This search examines 9 crystals that contain arsenic for a bulk modulus of 42 GPa, with a tolerance of 1 GPa. Each candidate is calculated individually with PET-OMAD-S, using UPET. Earlier calculations provide the volume per atom for every candidate, as given in the following table.

| candidate | volume per atom (Å³) |
|---|---|
| Bi4SbAs3 (R3m) | 28.833 |
| Al5GaAs2P4 (Pm) | 21.178 |
| In2AgAsSe2 (I-4m2) | 27.653 |
| AlIn2As2N (Cm) | 21.347 |
| Ga4SbAsP2 (Cm) | 22.674 |
| Al2InSbAs2 (P3m1) | 26.386 |
| Al3Ga3Sb2As3P (Cm) | 24.114 |
| Mg12BiAs6P (R-3m) | 23.968 |
| Al3InAs4 (R3m) | 24.156 |

For crystals that contain arsenic, earlier results indicate that the bulk modulus is mostly lower where the volume per atom is larger. This trend is used to choose the next candidate. The search begins with Mg12BiAs6P, which gives 48 GPa. As the result exceeds the target, the next candidate should have a larger volume per atom. Al2InSbAs2, at 26.386 Å³, is chosen and yields 54 GPa. The value obtained for Al2InSbAs2 runs counter to the rule of thumb and lies further from the target. Other influences besides the volume per atom are thus at work, and the search goes on. As the result exceeds the target, the next candidate should have a larger volume per atom. Bi4SbAs3, at 28.833 Å³, is chosen and yields 42 GPa. This crystal therefore meets the target of 42 GPa, and the search concludes after three runs.